## Share of Hg replaced by Cd as a control parameter for the density of Zn5Hg3S8 (Pm)

The target is a density of 4.46 g/cm³ for Zn5Hg3S8 (Pm), with an accepted deviation of 0.06 g/cm³. The required share of Hg replaced by Cd is found from a series of PBE+D3(BJ) calculations in SIESTA. Runs are restricted to the settings 0, 33.3, 66.7 and 100 %.

The initial setting is 33.3 %, for which the calculation gives 5.32 g/cm³. As the value exceeds the target and the direction of change is not yet known, a further run at 66.7 % is carried out. It yields 4.90 g/cm³. Since the last change brought the value closer but not yet to the target, a run at 100 %, beyond the previous setting, is carried out and yields 4.48 g/cm³. This result is accepted as within the tolerance, and the search is concluded.